One candidate at a time, PBEsol calculations in the unnamed code give the formation energy of 11 crystals of four elements until one reaches -3.1028 eV/atom, within 0.1000 eV/atom.

Already at hand is the mean atomic mass of every candidate:

| candidate | structure | mean atomic mass (u) |
|---|---|---|
| Be2CdHgS4 | P3m1 | 57.41 |
| RbNbWO6 | Imma | 50.91 |
| Na2AgPdF6 | Fm-3m | 37.43 |
| Zn6As3BrCl2 | P31m | 63.99 |
| Si2Ge5Sn2Pb | C2 | 86.39 |
| NaLaTi2O6 | P4/mmm | 35.36 |
| LiCoIrSi | F-43m | 71.54 |
| TaV2CrC4 | C2/m | 47.86 |
| MgIn4CdO8 | F-43m | 51.71 |
| BaCaTi2O6 | R3m | 36.91 |
| VCo2WSi2 | Pmc2_1 | 68.14 |

Earlier results for crystals of four elements show that a higher mean atomic mass mostly goes with a higher formation energy. This guides the choice.

1. A first run on TaV2CrC4 returns a formation energy of -0.3784 eV/atom.
2. Too high. A crystal with a lower mean atomic mass comes next: NaLaTi2O6, at 35.36 u. It gives -3.1299 eV/atom.

That matches -3.1028 eV/atom within the tolerance, so this is the crystal.